Our target is a longitudinal speed of sound of 3.73 km/s, within 0.20 km/s, among 14 crystals of space group Pm. The longitudinal speed of sound is calculated one crystal at a time with SevenNet-l3i5 in SevenNet.

For each candidate we already know the mean atomic mass, shown in the table below.

```
candidate    mean atomic mass (u)
HfSi5N8                      30.8
Si3Ge11Sn2                   70.0
WSiC2                        59.0
Si8Ge3C5                     31.4
Rb2Cd8As5P                   92.2
BaCaHf2O6                    63.0
CoNiCuGe2                    65.3
Hf4W2C3N3                    96.6
PdPtSiGe                    100.6
Mn3FeAs4                     65.0
Co3Ni5Si8                    43.4
Ga3In3Te5Se                 105.9
Ni2PdPtGe4                   88.7
W2Si3Ge                      87.4
```

Earlier results give a guide for crystals of space group Pm: when the mean atomic mass is higher, the longitudinal speed of sound is mostly lower. First up is WSiC2, with a longitudinal speed of sound of 6.26 km/s. The value is too high. Going to a higher mean atomic mass, the next candidate is Ga3In3Te5Se at 105.9 u, giving 3.20 km/s. Drawing a straight line through the two latest results, we expect the target near a mean atomic mass of 97.8 u. We take Hf4W2C3N3 (96.6 u) and get 5.07 km/s. A straight line through the last two results puts the target at a mean atomic mass of about 103.3 u. Of those left, PdPtSiGe comes nearest (100.6 u), and it gives 4.15 km/s. Let's close this search. Our rule and the runs so far tell us the right crystal should sit between 100.6 u and 105.9 u in mean atomic mass. There is no remaining candidate in that interval. Of everything we computed, PdPtSiGe came closest, with 4.15 km/s.